Aim: the biaxial strain in the (0001) plane that brings the density of Hf5NbN6 (P-3m1) to 13.091 g/cm³, within 0.010 g/cm³. Method: r2SCAN in VASP 6.6.1. The protocol allows runs at -1, -0.5, 0, +0.5 and +1 % and at no other settings.

I begin with a run at 0 % and obtain 13.019 g/cm³. The last run left the value too low. Given that stretching a crystal usually lowers its density, the next setting should be -1 %. With it I get 13.168 g/cm³. Drawing a straight line through the last two runs puts the target at roughly -0.48 %. I take -0.5 %, the nearest available, and get 13.094 g/cm³. This is close enough to 13.091 g/cm³, so no further run is needed.